At which strain along [100] under uniaxial stress does the volume per atom of AlGa2InAs4 (Pm) come to 24.00 Å³, within 0.02 Å³? Calculations with r2SCAN in VASP answer this. The set of permitted settings is -1.5, -0.75, 0, +0.75 and +1.5 %. Runs outside this set are not possible.

A first calculation at 0 % returns 24.16 Å³. Value so far: too high. Known behaviour: stretching a crystal usually gives it more volume. Next setting: -1.5 %, result 23.97 Å³. The target lies between the results at -1.5 % and 0 %, so the next run is at -0.75 %, between the two. It gives 24.06 Å³. The results for the adjacent settings -1.5 % and -0.75 % enclose 24.00 Å³, yet each lies outside the tolerance. The closest result belongs to -1.5 % and amounts to 23.97 Å³. Joining the two results by a straight line gives an estimate of about -1.25 % for the target.